Search over 10 crystals with the rock-salt structure. Target minimum direct gap: 6.41 eV within 0.10 eV. Each candidate is a separate PW91 calculation in FLEUR MaX-R8.1. Geometry relaxation was done separately, using PBEsol. Known mean atomic mass of each candidate:

| candidate | mean atomic mass (u) |
|---|---|
| CsI | 129.9 |
| SrTe | 107.6 |
| CsBr | 106.4 |
| CsF | 76.0 |
| AgCl | 71.7 |
| CsCl | 84.2 |
| KF | 29.0 |
| CaTe | 83.8 |
| NaCl | 29.2 |
| BaS | 84.7 |

Known trend for crystals with the rock-salt structure: as mean atomic mass rises, minimum direct gap mostly falls. The choice of candidates follows this.

NaCl is calculated first. It gives 5.18 eV. The result is below the target. KF has a lower mean atomic mass (29.0 u) and is tried next. It gives 6.36 eV. This crystal fits. The search is complete after two runs.